**Tuning the band gap of CsMgCl3 (P6_3/mmc) by biaxial strain in the (0001) plane**

The target is a band gap of 6.63 eV for CsMgCl3 (P6_3/mmc), with an accepted deviation of 0.01 eV. The required biaxial strain in the (0001) plane is found from a series of HSE06@PBE calculations in GPAW 26.7.0. These calculations were performed on structures that had already been relaxed at the PBE level. The available settings are limited to -3.6, -2.4, -1.2 and 0 %, and no runs are possible at other values.

The search is started at 0 %, where 6.45 eV is found. The first run was made at the extreme setting of the range, and the value obtained there was too low. Only settings on one side remain, so −2.4 % is run next. It gives 6.59 eV. From a linear estimate based on the last two results, the target is expected near −3.1 %. The closest setting that can be used is −3.6 %, where 6.65 eV is obtained. No setting meets the tolerance. The target of 6.63 eV lies between the results for the neighbouring settings −3.6 % and −2.4 %, but neither result is close enough. The closest is −3.6 %, with 6.65 eV. A straight line between the two results reaches the target at about −3.2 %.

The table below lists each run described above, in the order of execution.

```
strain (%)	band gap (eV)
0	6.45
-2.4	6.59
-3.6	6.65
```